For SiC (zinc blende), the isotropic strain is sought at which the pressure equals -14.70 GPa to within 0.90 GPa. The pressure is calculated with PBEsol using the unnamed plane-wave code. Only the settings -3, -2, -1.5, -1, -0.5, +1.5, +2.5 and +3 % were available for the calculations.

The initial run at -1.5 % returned 10.96 GPa.

Since the value so far is too high and compressing the lattice raises the pressure, the search continued with -1 %. This run gave 7.08 GPa.

A straight line through the last two runs reaches the target at about +1.81 %. The nearest available setting, +1.5 %, gave -9.08 GPa.

The last two results, joined by a straight line, indicate roughly +2.37 %. At +2.5 %, the closest setting, the result was -14.20 GPa.

The target is thus met within the tolerance, and the search concludes.